The search looks among 12 crystals of space group R3m for one with a Debye temperature of 417 K, within 20 K. Each candidate is calculated in turn with LDA in CP2K 2026.2.

The table lists the candidates with their known mean atomic mass.

| candidate | mean atomic mass (u) |
|---|---|
| Si6SnC | 37 |
| ScZnInO4 | 41 |
| ZnHgSeS | 94 |
| Cd4HgTe5 | 129 |
| Cd2TeS | 96 |
| SiGe9 | 68 |
| GaAlP2 | 40 |
| CdTe | 120 |
| HgZnTe2 | 130 |
| Al4Sb3As | 69 |
| GaBP2 | 36 |
| AlGaSbAs | 73 |

For crystals of space group R3m, earlier results link a higher mean atomic mass with a lower Debye temperature in most cases. The choice of the next candidate followed this rule.

AlGaSbAs is calculated first. Its Debye temperature comes out as 316 K.

This lies below the target. A lower mean atomic mass is needed. ScZnInO4 has 41 u and gives 460 K.

This is too high. A crystal with a higher mean atomic mass is next. This is SiGe9, with a mean atomic mass of 68 u. It gives 390 K.

Of the values computed in three runs, the one for SiGe9 (390 K) came closest. By those results and the search rule, the wanted crystal should have a mean atomic mass between 41 u and 68 u. No untried candidate falls there, so the search ends without a result.